**Tuning the thickness of a film with (11-20) faces to reach a chosen mean nearest-neighbour distance in YB2 (P6/mmm)**

Here is the question. At which thickness of a film with (11-20) faces does the mean nearest-neighbour distance of YB2 (P6/mmm) reach 1.93 Å, within 0.01 Å? We answer it with PBEsol calculations in VASP 6.6.1. The catch is that runs exist for 6.5, 8.2, 9.8 and 11.5 Å and for nothing in between.

Start with 11.5 Å. The value comes out at 2.06 Å. With the extreme setting yielding an excessive value in the first run, the remaining candidates all lie on a single side. The subsequent calculation at 9.8 Å returns 2.05 Å. Right direction, too small a step. We push on to 6.5 Å. The result is 1.94 Å. This is close enough to 1.93 Å. We are done, after three runs.

Every run described above is in the next table. The rows follow the order of the runs.

| thickness (Å) | mean nearest-neighbour distance (Å) |
|---|---|
| 11.5 | 2.06 |
| 9.8 | 2.05 |
| 6.5 | 1.94 |